**Finding the strain along [100] under uniaxial stress that gives Bi2SeO2 (I4/mmm) a chosen uniaxial stress**

The aim is to find the strain along [100] under uniaxial stress at which Bi2SeO2 (I4/mmm) has a uniaxial stress of 1.056 GPa, within 0.200 GPa. Each run is an LDA calculation in CP2K. A run can be set up at -1.5, -0.75, +0.75 and +1.5 %, but not at any other setting.

The search starts at -1.5 %. The result is -1.924 GPa.

The current result is too low, and more stretching needs more tensile stress. The search therefore continues with -0.75 %, which gives -0.962 GPa.

A straight line through the last two runs reaches the target at about +0.82 %. The nearest available setting is +0.75 %, which gives 0.945 GPa.

This result is close enough to the target, so no further run is needed.